Using PBE in VASP 6.6.1, the work function was computed candidate by candidate to find, among 13 films with (100) faces that contain silicon, one at 3.958 eV within 0.040 eV.

The following table lists the candidates together with their mean nearest-neighbour distance, taken from earlier calculations.

| candidate | crystal structure | film | mean nearest-neighbour distance (Å) |
|---|---|---|---|
| PtSi(100) | Pnma | 8.5 Å | 2.400 |
| HfCoNiSi2(100) | I-4m2 | 3.7 Å | 2.258 |
| Co2PtRuSi4(100) | – | 9 Å, Pt at the surface | 2.329 |
| ZrVSi(100) | P4/nmm | 11.1 Å | 2.588 |
| AlCoNi3Si3(100) | – | 8 Å, Al at the surface | 2.300 |
| TiNbNi2Si4(100) | – | 8 Å, Nb at the surface | 2.404 |
| ScNi2Si2(100) | I4/mmm | 7.6 Å | 2.357 |
| NiPdRuSi6(100) | I4mm | 7.8 Å | 2.370 |
| Co2NiSi6(100) | I4/mmm | 5.7 Å | 2.305 |
| Ir2SiGe(100) | P2_1 | 14.5 Å | 2.493 |
| HfTiNi2Si4(100) | – | 8 Å, Hf at the surface | 2.416 |
| TiCoSi(100) | Pnma | 12.2 Å | 2.352 |
| HfNiSi2(100) | Pmn2_1 | 5.8 Å | 2.452 |

Previous results on films with (100) faces that contain silicon showed the mean nearest-neighbour distance and the work function mostly moving in opposite directions, those with a larger mean nearest-neighbour distance having a smaller work function. This guided the search.

The first candidate was Co2NiSi6(100), with a calculated work function of 4.862 eV.

The value lay above the target, and the search moved to a larger mean nearest-neighbour distance. The candidate Ir2SiGe(100), with a mean nearest-neighbour distance of 2.493 Å, gave 4.601 eV.

The result exceeded the target, so a candidate with a larger mean nearest-neighbour distance was calculated next. For ZrVSi(100), with 2.588 Å, the result was 3.894 eV.

The search terminated after three runs without identifying the wanted crystal. Its mean nearest-neighbour distance was constrained by the results and the guiding rule to lie between 2.493 Å and 2.588 Å, yet the untried candidates all lay outside this range. The result closest to it was 3.894 eV, obtained for ZrVSi(100).